# Matching a target energy above the bulk within a set of single layers that contain sulfur

We search 11 single layers that contain sulfur for a crystal with an energy above the bulk of 0.422 J/m², accepting deviations up to 0.006 J/m². Each candidate is calculated separately with PBE+D3(BJ) in GPAW 26.7.0. For each candidate, the mean nearest-neighbour distance is already known from previous calculations, as the table shows.

| candidate | mean nearest-neighbour distance (Å) |
|---|---|
| Hf3SeS5 | 2.5546 |
| MoS2 | 2.4025 |
| W2Mo2SeS7 | 2.4143 |
| ScAuSeS | 2.4779 |
| TaBiSe2S2 | 2.5518 |
| W2MoS6 | 2.4062 |
| ZrSnSe3S | 2.6297 |
| Hf3Te2Se2S2 | 2.6316 |
| WMo3Se4S4 | 2.4458 |
| PtSn2Se4S2 | 2.5423 |
| ZrHf2Ti2S10 | 2.4638 |

For single layers that contain sulfur, earlier results indicate that a larger mean nearest-neighbour distance mostly comes with a lower energy above the bulk, so the next candidate is picked accordingly.

We begin with W2Mo2SeS7, and the calculation gives 0.537 J/m². To bring the value down toward the target, a crystal with a larger mean nearest-neighbour distance is chosen next: PtSn2Se4S2, at 2.5423 Å, which gives 0.391 J/m². Since the result lies below the target, we turn to a crystal with a smaller mean nearest-neighbour distance, namely ScAuSeS at 2.4779 Å. It gives 0.418 J/m². That agrees with the target of 0.422 J/m² closely enough, so this is the crystal in question, and the search stops.